At which biaxial strain in the (001) plane does the density of FeNi (Pmmn) come to 8.90 g/cm³, within 0.02 g/cm³? We answer this with PBEsol calculations in VASP 6.6.1. Calculations are available only at -2, -1, 0, +1 and +2 %.

We begin at 0 %, which gives 8.80 g/cm³.
The value so far is too low. Since stretching a crystal usually lowers its density, the next run used -1 %, which gave 8.90 g/cm³.
This value falls within the tolerance, and no further runs are needed.